**Finding a crystal with a given minimum direct gap among crystals that contain tin**

This search looks among 13 crystals that contain tin for a minimum direct gap of 1.822 eV within 0.100 eV. Candidates are taken one by one, and each is calculated with LDA in SIESTA. Before these calculations, all structures were relaxed with a different method, r2SCAN.

For all candidates, the mean atomic mass is known in advance:

| candidate | mean atomic mass (u) |
|---|---|
| SnS (Pnma) | 75.38 |
| Zn5SnTe6 (P3m1) | 100.93 |
| Ge2SnTe2Se (Cm) | 99.69 |
| IrSnSe (P2_1/c) | 129.97 |
| Hf3SnO8 (P-43m) | 65.18 |
| Mg2GeSnO4 (Cm) | 37.99 |
| SnO2 (rutile) | 50.24 |
| TiSnO4 (I-4m2) | 38.43 |
| ZnAg2SnS4 (I-42m) | 66.01 |
| ZrSnO4 (Pc) | 45.66 |
| BaSn2PbO6 (P4/mmm) | 67.79 |
| KScSn2O6 (Amm2) | 41.75 |
| SnSiO4 (C222_1) | 35.13 |

Among crystals that contain tin, a higher mean atomic mass has mostly gone with a smaller minimum direct gap in earlier results. This guides which candidate to try next. ZnAg2SnS4 is the first candidate. Its result is 0.251 eV. Because the last result is too low, the next choice is SnSiO4, a crystal with a lower mean atomic mass (35.13 u). It gives 2.947 eV. We next take SnO2, whose mean atomic mass of 50.24 u is closest to the linear estimate of 48.02 u from the last two results. It gives 0.753 eV. A linear estimate from the last two results places the target near a mean atomic mass of 42.88 u. The nearest remaining candidate is KScSn2O6 (41.75 u), which yields 1.789 eV. This crystal meets the target within the tolerance, and no further candidates need to be checked.